Among 12 crystals that contain aluminium, the aim was to find one whose density is 5.663 g/cm³, give or take 0.070 g/cm³. Each candidate was calculated in turn with SevenNet-0, using SevenNet 0.13.0.

The table below lists each candidate together with its mean atomic mass, known beforehand.

```
candidate    structure  mean atomic mass (u)
La2YAlO6          P2_1                  49.0
GaAlN2             R3m                  31.2
Al2Ga3InAs6       P3m1                  69.0
Al5InAs6          Pmm2                  58.3
AlCuIr            P3m1                  94.2
TiTaAl4           Imma                  56.1
MgAl2O4         spinel                  20.3
AlInO3        P6_3/mmc                  38.0
AlGa2As3         I-4m2                  65.2
Sc2AlN3         I4/mmm                  26.5
Zr10Al3P3        P-62m                  67.9
AlInO3              Cm                  38.0
```

Within crystals that contain aluminium, earlier results point to a higher density for those with a higher mean atomic mass in most cases, so I used that as a guide.

1. First up was GaAlN2, at 4.629 g/cm³.
2. Since the result is below the target, I picked AlInO3 (P6_3/mmc), whose mean atomic mass is higher, at 38.0 u. It came out at 5.597 g/cm³.

This crystal fits the target, so no further candidates needed checking.